Search among crystals that contain indium for a target effective hole mass

Which of 11 crystals that contain indium has an effective hole mass of 2.42 mₑ, within 0.09 mₑ? The effective hole mass is calculated for one candidate at a time with mBJ in VASP 6.6.1. The structures used here come from an earlier relaxation with r2SCAN. Previously calculated band gap for each candidate:

| candidate | band gap (eV) |
|---|---|
| GaIn4Sb5 (I-4) | 0.4 |
| InAlSb2 (R3m) | 1.0 |
| Sc6AlIn3N10 (Amm2) | 1.3 |
| ZrIn2PbO6 (R32) | 2.7 |
| In6WO12 (R-3) | 4.0 |
| Al2InSb3 (Imm2) | 1.4 |
| Sc2AlIn2N5 (C2/m) | 2.4 |
| Sr2TaInO6 (Fm-3m) | 5.6 |
| AlIn3SbAsP2 (Cm) | 0.9 |
| AlGaIn2Sb4 (P-4m2) | 0.7 |
| La2Sc8AlInN12 (C2/m) | 1.6 |

For crystals that contain indium, previous results link a larger band gap to a larger effective hole mass in most cases, which informs the next choice. Starting with Sc6AlIn3N10 gives an effective hole mass of 0.61 mₑ. Since the value is below the target, a candidate with a larger band gap follows: In6WO12, at 4.0 eV. Result: 2.55 mₑ. This is too high, so the next candidate has a smaller band gap: ZrIn2PbO6, with 2.7 eV. It gives 2.44 mₑ. This is the crystal that was looked for, after three runs.